The aim is to find, by calculation with PBEsol in Quantum ESPRESSO 7.5, the pressure for which the Poisson's ratio of KI (rock salt) equals 0.321 within 0.004. Calculations are available at 0, 1, 2, 3 and 4 GPa and at no other settings.

At 0 GPa, the starting point, the result is 0.288. Since the first run sat at a limit of the range and undershot, the remaining candidates all lie on one side. Of these, 2 GPa comes next, with a result of 0.342. A linear estimate from the last two results puts the target near 1.2 GPa. The closest setting that can be used is 1 GPa, where the result is 0.321. That is close enough to the target of 0.321, so no further run is needed.